It is to be determined at which share of Pt replaced by Pd the Young's modulus of PtS (P4_2/mmc) is 79.4 GPa, with a tolerance of 2.0 GPa. r2SCAN calculations in VASP 6.6.1 are used for this. The runs are limited to 0, 25, 50, 75 and 100 %, and no other settings can be calculated.

A first run was made at 25 %, giving 88.7 GPa. As the value is too high and the direction could not yet be judged, a second run was carried out at 75 %. A value of 69.1 GPa was obtained. According to a straight line through the last two points, the target lies at about 49 %. A run at the nearest setting, 50 %, yielded 79.1 GPa. This agrees with the target of 79.4 GPa within the tolerance. The search is therefore completed, after three runs.